For TaCrAlC (P-3m1), the pressure is varied until the mean nearest-neighbour distance lies within 0.0030 Å of 2.1886 Å. The mean nearest-neighbour distance at each setting is calculated with r2SCAN in VASP 6.6.1. Runs are available only at 0, 5, 10, 15 and 20 GPa.

The first run, at 0 GPa, gives 2.2168 Å.

The result so far is too high. Since pressure usually brings the atoms closer together, the next run uses 10 GPa, which gives 2.1876 Å.

The result matches the target of 2.1886 Å within the tolerance, so the search stops after two runs.

By interpolation between runs, a value of exactly 2.1886 Å corresponds to about 9.66 GPa.